## Searching over the biaxial strain in the (001) plane for a chosen volume per atom of SiC (zinc blende)

Which biaxial strain in the (001) plane brings the volume per atom of SiC (zinc blende) to 10.23 Å³, give or take 0.01 Å³? The calculations below, done with Tersoff in LAMMPS 22 Jul 2025, settle it. Settings other than -0.5, 0, +0.5 and +1 % could not be run, so only those values are covered.

First try: 0 %, which gives 10.09 Å³.

So far the result is too low, and stretching a crystal usually gives it more volume. That points to +1 %, and running it gave 10.23 Å³. That matches 10.23 Å³ within tolerance, so the search is done.